The question here is which of 10 crystals that contain strontium has an elastic constant C44 of 32.9 GPa, within 3.0 GPa, where the elastic constant C44 is calculated with LDA in VASP one candidate at a time. Below is the volume per atom of every candidate as obtained in earlier calculations.

```
candidate         structure  volume per atom (Å³)
SrS               rock salt                25.861
SrCaS2                 R-3m                23.708
SrTe              rock salt                34.959
SrAgAs             P6_3/mmc                23.286
SrMgO2                 R-3m                12.536
SrCdO2                 R-3m                14.231
Sr2HfTiO6              P4mm                12.540
SrNbTeO2             P4/mmm                18.776
SrSnO3     cubic perovskite                13.147
SrTi2PbO6             Fm-3m                11.647
```

For crystals that contain strontium, earlier results suggest that the volume per atom and the elastic constant C44 mostly move in opposite directions, so those with a larger volume per atom tend to have a lower elastic constant C44. This guides the choice. A first calculation for SrMgO2 gives an elastic constant C44 of 80.0 GPa. That is too high, so a crystal with a larger volume per atom is next: SrAgAs, whose volume per atom is 23.286 Å³. It gives 33.5 GPa. This crystal meets the tolerance, and the search closes after two runs.